Objective: find the biaxial strain in the (001) plane at which the in-plane stress of BaTiO3 (Amm2) reaches −4.050 GPa, within 0.700 GPa. Method: PBE calculations in CP2K 2026.2. Runs are available only at the following settings: -2.4, -1.2, +1.2 and +2.4 %.

A first calculation at −2.4 % returns −8.066 GPa. Value so far: too low. Known behaviour: more stretching needs more tensile stress. Next setting: +1.2 %, result 3.417 GPa. A straight line through the last two runs reaches the target at about −1.1 %. The nearest available setting is −1.2 %, which gives −3.815 GPa. The result meets the target of −4.050 GPa within tolerance. The search ends after three runs.